# Screening crystals of two elements for a prescribed volume per atom

To identify which of 12 crystals of two elements has a volume per atom of 16.3 Å³ within 0.5 Å³, we compute the volume per atom of individual candidates sequentially with PBEsol in the unnamed code.

The candidates and their known mean atomic mass are listed as follows.

```
candidate  structure  mean atomic mass (u)
ZrGe            Pnma                  81.9
MnI2       CdI2 type                 102.9
SnAu       NiAs type                 157.8
PbS2            R-3m                  90.4
ZnCu            Pmma                  64.5
AlOs       CsCl type                 108.6
TiSi           P-3m1                  38.0
Ta2O5             C2                  63.1
Al3Au         I4/mmm                  69.5
HfO2       CdI2 type                  70.2
NbCu       rock salt                  78.2
Zr2Ir         I4/mcm                 124.9
```

Earlier results for crystals of two elements show that those with a higher mean atomic mass mostly also have a larger volume per atom. This tendency guides the choice of candidates.

The first candidate is TiSi, with a calculated volume per atom of 14.7 Å³.

This result is too low, so a crystal with a higher mean atomic mass is chosen next: Ta2O5, with a mean atomic mass of 63.1 u. It gives 11.0 Å³.

The result for Ta2O5 moved away from the target, contrary to the rule of thumb, indicating that the mean atomic mass is not the only factor. The search continues. With the result too low, ZrGe is selected for its higher mean atomic mass (81.9 u). Its calculated value is 18.3 Å³.

Drawing a straight line through the last two points, the target corresponds to a mean atomic mass near 76.7 u. Of those left, NbCu is closest at 78.2 u, and its result is 16.2 Å³.

This identifies the crystal sought, and no further candidates need to be examined.